I searched 11 crystals that contain gallium for a minimum direct gap of 1.83 eV, allowing 0.10 eV. The calculations were made with r2SCAN in VASP, one candidate after another. The crystal structures had been relaxed beforehand with PBEsol. Below is the mean atomic mass of every candidate, which did not need to be calculated:

| candidate | structure | mean atomic mass (u) |
|---|---|---|
| AlGaIn2S6 | R3 | 52 |
| GaInHgSe4 | Aem2 | 100 |
| Al2Ga3P5 | R3m | 42 |
| Al3Ga2As4P | I-4m2 | 55 |
| AlGaSe3 | Cm | 67 |
| Al2GaN3 | Pmmn | 28 |
| Al3GaInP5 | Imm2 | 42 |
| Ga3As2P | P6_3mc | 65 |
| GaIn3Cu4O8 | P2/m | 50 |
| Al3Ga2BN6 | Cm | 26 |
| Al3Ga2SbAs4 | I-4m2 | 64 |

In earlier results for crystals that contain gallium, the mean atomic masses and minimum direct gaps mostly move in opposite directions, a higher mean atomic mass going with a smaller minimum direct gap. I used this when choosing among the candidates.

Starting with Al2Ga3P5, I obtained a minimum direct gap of 2.26 eV. Since this exceeds the target, I turned to a crystal with a higher mean atomic mass, namely AlGaIn2S6 (52 u), and obtained 1.78 eV. This is the crystal I was looking for, so the search ends here.